## Adjusting the biaxial strain in the (11-20) plane to set the volume per atom of Co2RuSi6 (P-3m1)

Calculations at the MACE-MPA-0 level in MACE 0.3.16 were used to locate the biaxial strain in the (11-20) plane at which Co2RuSi6 (P-3m1) attains a volume per atom of 13.779 Å³, to within 0.020 Å³. Runs can be carried out only at -1, 0, +1 and +2 %, with no intermediate settings.

The search starts at 0 % with a result of 13.686 Å³. It is known that stretching a crystal usually gives it more volume. As the value reached so far is too low, the search moves to the side this points to, where +1 % gives 13.788 Å³.

Since this is within the tolerance, the search is complete after two runs. An exact value of 13.779 Å³ would correspond, by interpolation, to about +0.91 %.